Search over share of Zn replaced by Al for a target lattice parameter a of Zn5Au (P-62m)

At which share of Zn replaced by Al does the lattice parameter a of Zn5Au (P-62m) come to 4.76 Å, within 0.01 Å? Runs with PBEsol in the unnamed plane-wave code were made to find out. No runs were possible between or beyond the listed settings, which were 0, 3.33, 6.67 and 20 %.

The first run, at 20 %, gave 4.62 Å. With the first run already at the end of the available settings and its result too low, only one side was left to search. The run at 6.67 % followed and gave 4.64 Å. The step had helped but fell short, and a run further on at 3.33 % gave 4.67 Å. The right way, but not far enough: a run at 0 %, further along, gave 4.76 Å. With this the target was reached within the tolerance. The search took four runs in total.